To find which of 10 crystals of three elements has a band gap of 3.12 eV within 0.20 eV, we run B3LYP calculations in VASP, one candidate at a time. Before these calculations, all structures were relaxed with r2SCAN. The mean atomic mass is already known for each candidate and is listed below.

| candidate | structure | mean atomic mass (u) |
|---|---|---|
| SrCaTe2 | R-3m | 96 |
| SiGe3C4 | P-43m | 37 |
| Ga7InSb8 | F-43m | 99 |
| TiSiO4 | Cc | 23 |
| SiGe5N8 | Pm | 36 |
| SiGeO4 | P2_1 | 27 |
| LaY3N4 | Pm-3m | 58 |
| Ga4SbAs3 | Cm | 78 |
| RbClO3 | R3m | 34 |
| ScBiO3 | R3m | 60 |

For crystals of three elements, a higher mean atomic mass has mostly gone along with a smaller band gap in earlier results. That trend guides which candidate to try.

1. The search opens with SiGe5N8, and its band gap is 4.49 eV.
2. Since the result is above the target, the next candidate should have a higher mean atomic mass. We pick LaY3N4 (58 u), which gives 1.21 eV.
3. A linear estimate through the two most recent results gives a mean atomic mass of about 45 u. Of the candidates still available, SiGe3C4 lies nearest at 37 u, and its result is 3.19 eV.

It therefore matches the target of 3.12 eV, and the search is complete.